Sought is the share of La replaced by Y that brings the density of LaIO (P4/nmm) to 6.08 g/cm³, to within 0.03 g/cm³, as calculated with vdW-DF-cx in SIESTA 5.4.2. At settings other than 0, 25, 50, 75 and 100 %, no runs are possible.

A first calculation at 75 % yields 5.66 g/cm³. The result lies below the target. To find the direction, a second run is made at 50 %: 5.78 g/cm³. The last step went the right way but not far enough, so the next run is at 25 %, further on. It gives 5.93 g/cm³. The value moved toward the target without reaching it. Going further, to 0 %, gives 6.09 g/cm³. The search therefore ends here, after four runs, with a result close enough to 6.08 g/cm³. By interpolation, the setting for exactly 6.08 g/cm³ is about 1.6 %.